Among 14 crystals of space group C2/m, we seek a formation energy of -1.49 eV/atom, allowing a deviation of 0.09 eV/atom. Calculations with MACE-MPA-0+D3(BJ) in MACE 0.3.16 proceed one candidate at a time.

Previous calculations provide the volume per atom of all candidates, and the following table summarizes them.

| candidate | volume per atom (Å³) |
|---|---|
| PbSbS2Br | 28.327 |
| Zn2P2O7 | 10.943 |
| Bi2IBr | 38.073 |
| Mg2P2O7 | 10.731 |
| K3GaO3 | 17.794 |
| Zr2Hf3S10 | 21.738 |
| ScAlCu2O4 | 11.395 |
| LiBiCl4 | 25.511 |
| LaYO3 | 14.950 |
| GaIn3Cu4O8 | 13.320 |
| AlIn3Cu4O8 | 13.018 |
| Bi2Sb2Te5S | 31.596 |
| Mg2N2O7 | 9.492 |
| Mg2As2O7 | 12.076 |

For crystals of space group C2/m, previous results indicate that volume per atom and formation energy mostly rise together, so that a larger volume per atom points to a higher formation energy. This serves as a guide in the search.

We take PbSbS2Br first and obtain a formation energy of -0.66 eV/atom. Too high a value calls for a smaller volume per atom. With 21.738 Å³, Zr2Hf3S10 fits, and its calculation yields -1.68 eV/atom. Drawing a straight line through the two latest results, we expect the target at a volume per atom of roughly 22.965 Å³. LiBiCl4, with 25.511 Å³, lies nearest among the rest. It yields -1.46 eV/atom. The search ends with LiBiCl4, whose value of -1.46 eV/atom matches the target.